### The biaxial strain in the (111) plane required for a given volume per atom of CrAlCo2 (Heusler)

The volume per atom of CrAlCo2 (Heusler) depends on the biaxial strain in the (111) plane. The setting at which it reaches 11.221 Å³, within 0.020 Å³, is located here by calculations with PBEsol in VASP 6.6.1. Calculations can be performed only at the following settings: 0, +0.5, +1 and +1.5 %.

Starting at 0 %, one obtains 11.191 Å³. The next run uses +1 % and gives 11.355 Å³. This setting was chosen because the value so far was too low, and stretching a crystal usually gives it more volume. With the target between the values found at 0 % and +1 %, the search continues at +0.5 %, which gives 11.272 Å³. Although the target of 11.221 Å³ is enclosed by the results for 0 % and +0.5 %, two neighbouring settings, both miss the tolerance. The best available setting is therefore 0 %, with 11.191 Å³. By linear interpolation, the target would be reached at about +0.19 %.